Search among crystals that contain silicon for a target volume per atom

The question was which of 13 crystals that contain silicon came to a volume per atom of 16.3 Å³, within 0.9 Å³. Candidates were calculated one after the other with PBE in VASP. Listed below is the mean atomic mass of each candidate, known in advance.

```
candidate,structure,mean atomic mass (u)
Si2P,I4_1/amd,29.05
Sr4TmSi,P-6m2,91.25
AgSiBr6,Fm-3m,76.92
Si7N,Im-3m,26.33
Si2As,Pnnm,43.70
TiMoSi6,P4/mmm,39.04
Nb2SiO2,F222,49.18
Si7B,P-4m2,25.93
NiSi,zinc blende,43.39
PtSiGe3,P3m1,88.21
Si4Sn,Cmmm,46.21
SiPbAs,P4/nmm,103.40
LuIn2Au2Si,P-4m2,137.77
```

Earlier results for crystals that contain silicon showed that those with a higher mean atomic mass mostly had a larger volume per atom. This guided the choice of candidates.

The first crystal calculated was TiMoSi6, with a result of 14.2 Å³. The last result was below the target. Next was Si4Sn, chosen for its higher mean atomic mass of 46.21 u, and it gave 20.7 Å³. Linear estimate from the last two results: target at a mean atomic mass of about 41.36 u. Closest remaining candidate was NiSi (43.39 u). Result: 17.1 Å³. The value fell within the tolerance, so the search ended with this crystal.